### Finding the strain along [0001] under uniaxial stress that gives ScGaN2 (R-3m) a target transverse strain

We want the transverse strain of ScGaN2 (R-3m) to come to 0.265 %, give or take 0.030 %, and we look for the strain along [0001] under uniaxial stress that does this. Each run is a PBE calculation in VASP. Keep in mind that runs are possible only at -1.5, -0.75, +0.75 and +1.5 %.

The first run, at +0.75 %, gives -0.126 %.

The value so far is too low. Since a crystal that is stretched in one direction usually shrinks across it, the next run uses -1.5 %, which gives 0.273 %.

That is within the tolerance, and the search ends here.

If we interpolate between the runs, the value of exactly 0.265 % falls at about -1.455 %.